This section follows a search for the thickness of a film with (10-10) faces that brings the mean nearest-neighbour distance of Na2Pt (P6_3/mmc) to 2.7752 Å, with a tolerance of 0.0030 Å, based on PBEsol runs in Quantum ESPRESSO. Runs are available at 4.2, 8.5, 12.7 and 16.9 Å and at no other settings, which means the setting in question can only be one of these.

Starting at 8.5 Å, the calculation gives 2.7547 Å. This is too low, and since one run alone does not show which way to go, a second run is made at 4.2 Å, giving 2.7178 Å.

The previous step moved away from the target, so the calculation is repeated at 12.7 Å, on the other side, giving 2.7649 Å. Continuing in the same direction, the next run at 16.9 Å gives 2.7739 Å. That is close enough to 2.7752 Å to fall within the tolerance, and no further runs were needed.

For reference, the runs discussed so far are listed below in chronological order.

| thickness (Å) | mean nearest-neighbour distance (Å) |
|---|---|
| 8.5 | 2.7547 |
| 4.2 | 2.7178 |
| 12.7 | 2.7649 |
| 16.9 | 2.7739 |